### Searching crystals that contain magnesium for a chosen elastic constant C33

Among 11 crystals that contain magnesium, we look for an elastic constant C33 of 277.4 GPa, within 10.0 GPa. Calculations with SevenNet-l3i5 in SevenNet 0.13.0 handle one candidate at a time.

The following table shows the formation energy of each candidate. These values come from earlier calculations.

```
candidate,formation energy (eV/atom)
Sr3MgNb2O9 (P-3m1),-2.8623
Mg2ZnCdO4 (R3m),-1.9005
Ba3MgP2O (P4/mmm),-1.2649
MgGaN (P4/nmm),-0.4294
BaMg4Si3 (P4/mmm),-0.2598
MgZnCd2Te4 (P3m1),-0.5612
MgZnGe2O6 (R3),-1.8407
MgBe3O4 (P3m1),-2.5734
Mg3Cu2O5 (I4/mmm),-1.7962
MgBi2O6 (P4_2/mnm),-1.2385
Mg2ZrTiO6 (P4/mmm),-2.4343
```

The choice of candidates draws on a trend seen in crystals that contain magnesium. There, a higher formation energy mostly goes with a lower elastic constant C33. We start with Mg2ZrTiO6. The calculation gives 318.0 GPa. The result is too high. The next pick is Mg2ZnCdO4, with a higher formation energy of −1.9005 eV/atom. It returns 279.7 GPa. This crystal matches 277.4 GPa closely enough. The search is over.